# Selecting from crystals that contain scandium by band gap

Using GPAW with r2SCAN, we calculate the band gap of 13 crystals that contain scandium, one at a time, until one reaches 4.098 eV within 0.200 eV.

For each candidate, the mean nearest-neighbour distance is already known from earlier calculations:

```
candidate     structure  mean nearest-neighbour distance (Å)
ScNbO4             P2/c                                1.932
RbScCdN2          P-4m2                                2.394
ScAl2GaAs4       I4/mmm                                2.631
LiScS2             R-3m                                2.601
Li3Sc        Cu3Au type                                3.131
ScAgTeS      I2_12_12_1                                2.572
Sc2CdSnO6         P-6m2                                2.039
ScSn2       cubic Laves                                3.180
ScTaGa2Ag2       Pmc2_1                                2.611
Sc2BeP2Se         P-6m2                                2.333
ScF3              P-3m1                                2.103
LiSc2Pt         Heusler                                2.855
YScN2              C2/m                                2.296
```

Among crystals that contain scandium, a larger mean nearest-neighbour distance has mostly gone with a smaller band gap in earlier results. We use this to pick candidates. The first result, for Sc2BeP2Se, is 0.844 eV. The value is too low, and ScNbO4, having a smaller mean nearest-neighbour distance of 1.932 Å, is therefore examined. It gives 4.066 eV. This crystal is the one we were looking for, and the search ends here after two runs.